We seek, among 10 crystals of space group R-3m, a crystal whose minimum direct gap is 2.53 eV to within 0.10 eV. Each candidate is calculated in turn using TASK in VASP. All structures had been relaxed with HSE06 before these calculations were made.

Known values of the mean atomic mass for the candidates are as follows.

```
candidate  mean atomic mass (u)
LiGaO2                       27
LiScO2                       21
GaCuS2                       49
CuScO2                       35
GaCuO2                       41
ScAgO2                       46
KGaO2                        35
ScAuO2                       68
GaCuSe2                      73
GaHO2                        26
```

Earlier results for crystals of space group R-3m show that those with a higher mean atomic mass mostly have a smaller minimum direct gap. This guides the choice of the next candidate.

For GaCuS2, the first candidate, the calculation gives 1.99 eV.

The result falls short of the target. We therefore choose GaCuO2, whose mean atomic mass is lower (41 u), and obtain 2.58 eV.

Since this agrees with the target 2.53 eV, the crystal sought has been found.